The task is to find the biaxial strain in the (100) plane at which the mean nearest-neighbour distance of GaIn2As2P (Imm2) reaches 2.559 Å, within 0.001 Å. We answer this with PBE calculations in VASP. Runs can only be done at the following settings: 0, +0.5, +1 and +1.5 %.

The first run, at +1 %, gives 2.564 Å.

The result so far is too high. Since stretching a crystal usually moves its atoms apart, the next run uses +0.5 %, which gives 2.559 Å. That is close enough to 2.559 Å, and the search ends after two runs.